**Finding the biaxial strain in the (0001) plane at which GaAlP2 (R3m) reaches a given mean nearest-neighbour distance**

At which biaxial strain in the (0001) plane does the mean nearest-neighbour distance of GaAlP2 (R3m) reach 2.312 Å, within 0.002 Å? Calculations with PBEsol in VASP answer this. The calculations are limited to -3.6, -2.4, -1.2 and 0 %.

The run at 0 % comes first and gives 2.360 Å. So far the result is too high, and stretching a crystal usually moves its atoms apart. The search therefore moves to -2.4 %, with 2.327 Å. From a straight line through the last two runs, the estimate is -3.5 %. The run at -3.6 %, nearest to it, gives 2.312 Å. That matches 2.312 Å within tolerance, so the search stops here, after three runs.